The question is what pressure brings the Fermi velocity of TaS2 (CdI2 type) to 5.810 ×10⁵ m/s, give or take 0.040 ×10⁵ m/s. It is settled by LDA calculations in Quantum ESPRESSO 7.5. The available settings are 0, 2, 4 and 8 GPa, and no others.

The search begins at 4 GPa, which gives 6.245 ×10⁵ m/s. The value is above the target. With only one run the direction is unclear, so 8 GPa is tried next, giving 6.579 ×10⁵ m/s. Drawing a straight line through the last two results puts the target near -1.2 GPa. At 0 GPa, the nearest available, the value is 5.807 ×10⁵ m/s. The result is within the tolerance. The search is complete after three runs.

All runs described above, in the order they were made:

```json
[
  {"pressure (GPa)": 4, "mean Fermi velocity (×10⁵ m/s)": 6.245},
  {"pressure (GPa)": 8, "mean Fermi velocity (×10⁵ m/s)": 6.579},
  {"pressure (GPa)": 0, "mean Fermi velocity (×10⁵ m/s)": 5.807}
]
```